## Finding the share of N replaced by B that gives Ti5C2N3 (C2/m) a set lattice parameter a

The share of N replaced by B is sought at which the lattice parameter a of Ti5C2N3 (C2/m) comes to 9.924 Å (tolerance 0.003 Å). Method: PET-OMAD-S in UPET 0.3.1. The search is restricted to the settings 0, 4.76, 11.11 and 16.67 %.

A first run at 11.11 % yields 9.961 Å.

Too high, but which way to go is not yet known. At 0 %: 9.924 Å. The result is close enough to 9.924 Å, so the search is complete after two runs.